At what strain along [1-100] under uniaxial stress does the volume per atom of GaIn3Te2Se2 (P3m1) come to 31.21 Å³, within 0.01 Å³? This is settled by calculations with SevenNet-0+D3(BJ) in SevenNet. No settings other than -0.5, 0, +0.5 and +1 % were accessible to the calculations.

The first run, at 0 %, gives 31.14 Å³.

The value so far is too low. Since stretching a crystal usually gives it more volume, the next setting is +1 %, which gives 31.28 Å³.

By a linear estimate from the last two runs, the target lies at about +0.50 %. The nearest setting, +0.5 %, yields 31.21 Å³.

The search thus ends after three runs, the target of 31.21 Å³ being met within the tolerance.